Searching crystals of space group I-4m2 for a target maximum zone-centre phonon frequency without LO shift

We search 13 crystals of space group I-4m2 for one with a maximum zone-centre phonon frequency without LO shift of 181.3 cm⁻¹, within 20.0 cm⁻¹, and calculate each candidate in turn with PET-MAD-S 1.6 in UPET. The table below lists the bulk modulus of each candidate from earlier calculations.

| candidate | bulk modulus (GPa) |
|---|---|
| Cd5TeSe4 | 45.3 |
| Si4GeC5 | 201.3 |
| TiMoN | 237.0 |
| AlIn2SbP2 | 61.3 |
| V3W2C5 | 223.7 |
| Si9Sn | 80.6 |
| InCuAg2 | 90.3 |
| Ga2CuPS2 | 76.8 |
| Zn5Se4S | 63.4 |
| ZrHf2TiN4 | 225.6 |
| Y2ScInN4 | 174.5 |
| YSc2InN4 | 183.5 |
| AlGa2P3 | 78.8 |

We choose candidates using a trend from earlier results for crystals of space group I-4m2: where the bulk modulus is higher, the maximum zone-centre phonon frequency without LO shift is mostly higher. Our first calculation, for V3W2C5, yields 638.8 cm⁻¹. Since the value is too high, we try AlIn2SbP2, which has a lower bulk modulus (61.3 GPa). It gives 383.1 cm⁻¹. We need a lower result, so we take Cd5TeSe4, with a lower bulk modulus of 45.3 GPa. The calculation gives 190.2 cm⁻¹. The search therefore ends with this crystal as the one we are looking for.